Task: find the biaxial strain in the (001) plane at which Co3Ni3Pd2 (Pm) has a density of 9.787 g/cm³, give or take 0.030 g/cm³. Each run uses MACE-MPA-0 in MACE. Calculations can be run at -2, -1, 0, +1 and +2 %, and at no other setting.

The first run is at 0 %. It gives 9.608 g/cm³. The result so far is too low. Physics gives a guide here: stretching a crystal usually lowers its density. Following it, we choose −2 % and obtain 9.858 g/cm³.

A straight line through the last two runs reaches the target at about −1.4 %. The nearest setting available is −1 %. It gives 9.732 g/cm³. The target of 9.787 g/cm³ lies between the results for −2 % and −1 %. These are neighbouring settings. Neither result is within the tolerance. The closest is −1 %, at 9.732 g/cm³. A straight line between the two reaches the target at about −1.4 %.